The task is to find, among 8 films that contain oxygen, a crystal with a net spin moment per atom of 0.321 μB, within 0.006 μB. Candidates are calculated one after another with PW91 in GPAW. The calculations use structures that had previously been relaxed with PBEsol. The following table gives the density of states near the Fermi level of the candidates, as obtained in earlier calculations.

| candidate | crystal structure | film | DOS within 0.2 eV of the Fermi level (states/eV per atom) |
|---|---|---|---|
| Mo2SO3(100) | – | 9 Å, S at the surface | 0.4 |
| MoO2(100) | – | 9 Å, O at the surface | 0.7 |
| VO2(100) | – | 11 Å, O at the surface | 0.4 |
| Mo2SeO3(100) | – | 9 Å, Se at the surface | 0.4 |
| MnO2(001) | rutile | 7.1 Å | 0.5 |
| MgZn2CuO4(010) | – | 11 Å, Cu at the surface | 0.3 |
| V5S2O8(100) | – | 11 Å, S at the surface | 0.5 |
| V5Se2O8(100) | – | 11 Å, Se at the surface | 0.5 |

Among films that contain oxygen, a higher density of states near the Fermi level has mostly been found together with a larger net spin moment per atom in earlier results. The search makes use of this.

The first candidate is MgZn2CuO4(010), and its net spin moment per atom comes out as 0.087 μB.

The result falls short of the target. The next candidate therefore has a higher density of states near the Fermi level: Mo2SO3(100) (0.4 states/eV per atom), which gives 0.325 μB.

This agrees with the target of 0.321 μB within the tolerance, which identifies the crystal sought after two runs.